### Screening crystals of space group R-3c that contain oxygen by effective electron mass

This search covers 10 crystals of space group R-3c that contain oxygen. The target is an effective electron mass of 0.24 mₑ, within 0.01 mₑ. We run PBEsol in VASP for one candidate at a time.

Earlier calculations give the band gap of each candidate. The table lists them.

```
candidate	band gap (eV)
Cs6Cl4O	2.235
Cs6I4O	2.074
Y2O3	4.401
LiZn3SbO6	1.528
InBO3	2.854
Li2Ta4O11	3.454
LuYO3	2.985
LaLuO3	3.822
Cs6Br4O	2.006
LaGaO3	3.687
```

For crystals of space group R-3c that contain oxygen, earlier results show that a larger band gap mostly goes with a larger effective electron mass. We use this to pick the next candidate. First we calculate LaGaO3. Its effective electron mass is 0.50 mₑ. The result is too high. Next comes a crystal with a smaller band gap. We take InBO3 (2.854 eV) and get 0.43 mₑ. Too high. We move to a smaller band gap and choose Cs6I4O, whose band gap is 2.074 eV. The result is 0.33 mₑ. This is too high. So we pick a crystal with a smaller band gap: Cs6Br4O, with 2.006 eV. It gives 0.36 mₑ. The rule of thumb fails for Cs6Br4O. Its result moved away from the target. So the band gap alone does not decide it. We go on. Since the value is too high, LiZn3SbO6 is tried next, having a smaller band gap of 1.528 eV. It yields 0.24 mₑ. The search ends here, after five runs. This is the crystal we looked for.